Finding the biaxial strain in the (010) plane that gives Mo2Te3S (Imm2) its desired strain normal to the plane

Calculations with rev-vdW-DF2, performed in VASP, are used to locate the biaxial strain in the (010) plane at which Mo2Te3S (Imm2) has a strain normal to the plane of 0.238 %, within 0.050 %. Within this study, a crystal can be computed at -1, -0.5, +0.5 and +1 % only.

A first calculation at +0.5 % yields -0.265 %. It is well established that a crystal that is stretched in a plane usually gets thinner across it. As the current result was too low, the setting -0.5 % was the sensible next choice, and it returned 0.246 %. The value is acceptably close to 0.238 %, and no further runs are required.